**Finding the pressure at which Mg7ZnO8 (P2/m) has a given lattice parameter b**

Find the pressure for which the lattice parameter b of Mg7ZnO8 (P2/m) equals 2.994 Å, within 0.001 Å. The calculations use PBE and run in VASP 6.6.1. The runs can be done at 0, 1.5, 3 and 4.5 GPa. No other settings are possible.

First, a run at 0 GPa. This gives 3.013 Å. We have a value that is too high. It is known that pressure usually shortens the lattice parameters. This points to 3 GPa as the next setting. That run gives 2.994 Å. That is within the tolerance, and no further run is needed.